Among 15 crystals of three elements, which reaches a longitudinal speed of sound of 3.0 km/s to within 0.1 km/s? Calculations with GPAW at the LDA level, one crystal at a time, decide it. Known values of the mean atomic mass for the candidates:

```
candidate         structure  mean atomic mass (u)
MgHg2Te3               P3m1                134.71
BaMg2Sb2              P-3m1                 85.89
Zn2TeSe                P3m1                 84.33
MoSiGe                 I4mm                 65.55
CdHgS2                P-4m2                 94.28
Al2PN                  P3m1                 24.74
ScInN2               P4/mmm                 46.95
LiAlS2                 R-3m                 24.51
Al2SbAs                 R3m                 62.66
CsSbO3     cubic perovskite                 60.53
LiAlSn         half-Heusler                 50.88
In4SbP3               P-43m                 84.25
AlFe2Sn             Heusler                 64.35
HfNbN2               P4/mmm                 74.85
LiHgP          half-Heusler                 79.50
```

Earlier results for crystals of three elements show that those with a higher mean atomic mass mostly have a lower longitudinal speed of sound, which guides the choice.

Starting with BaMg2Sb2, the longitudinal speed of sound comes out as 4.1 km/s. Above the target, hence CdHgS2 next, whose mean atomic mass of 94.28 u is higher. Result: 3.8 km/s. Too high. Next is MgHg2Te3, with the higher mean atomic mass of 134.71 u, giving 3.0 km/s. This lies close enough to the target of 3.0 km/s, which makes this crystal the answer.